Searching among films with (11-20) faces for a chosen surface energy

To find which of 9 films with (11-20) faces reaches a surface energy of 1.681 J/m² within 0.080 J/m², candidates are calculated in turn with PET-OMAD-S in UPET 0.3.1. Earlier calculations provide the mean nearest-neighbour distance for every candidate. These values are collected in the following table.

| candidate | crystal structure | film | mean nearest-neighbour distance (Å) |
|---|---|---|---|
| ScB2(11-20) | P6/mmm | 6.3 Å | 1.934 |
| TaNbP2(11-20) | P-6m2 | 4.9 Å | 2.475 |
| Mg3HgSeS3(11-20) | P3m1 | 8.3 Å | 2.423 |
| SnPb4Te4Se(11-20) | R3m | 4.5 Å | 2.940 |
| Hf2SN2(11-20) | P6_3/mmc | 7.2 Å | 2.157 |
| Zn2TeSe(11-20) | P3m1 | 10.3 Å | 2.453 |
| AlInP2(11-20) | R3m | 9.9 Å | 2.410 |
| Al2GaIn2As5(11-20) | R3m | 8.4 Å | 2.496 |
| Ni2Ge(11-20) | P6_3/mmc | 7.9 Å | 2.350 |

The search is guided by a trend seen in earlier results for films with (11-20) faces, where a larger mean nearest-neighbour distance mostly comes with a lower surface energy. The search starts with Al2GaIn2As5(11-20). Its calculated surface energy is 0.594 J/m². As the result falls short of the target, we turn to a crystal with a smaller mean nearest-neighbour distance, namely Hf2SN2(11-20) (2.157 Å), which yields 1.657 J/m². That value is close enough to the target of 1.681 J/m², so this crystal is the one sought.